## Al2In3P5 (R3m): setting the band gap by adjusting the strain along [0001] under uniaxial stress

The question was at which strain along [0001] under uniaxial stress the band gap of Al2In3P5 (R3m) reaches 0.936 eV, to within 0.010 eV. I've tried to answer it with LDA calculations in PySCF. The structures had already been relaxed with PBEsol before any of these calculations. The set-up only allows runs at 0, +0.8, +1.6 and +2.4 %, so I can't check any intermediate values.

To begin with I did a run at 0 % and got 1.038 eV.

The first run used a setting at one end of the range, and its result was too high. That leaves only the settings on one side, so I tried +0.8 % next, which gave 0.976 eV.

Fitting a straight line to the last two runs points to about +1.32 %. The run at +1.6 %, as close to that as the settings allow, gave 0.907 eV.

None of the available settings gets within the tolerance. The target of 0.936 eV sits between the results for +0.8 % and +1.6 %, adjacent settings, and the better of them is +1.6 % with 0.907 eV. A linear interpolation suggests the target would be reached at about +1.26 %.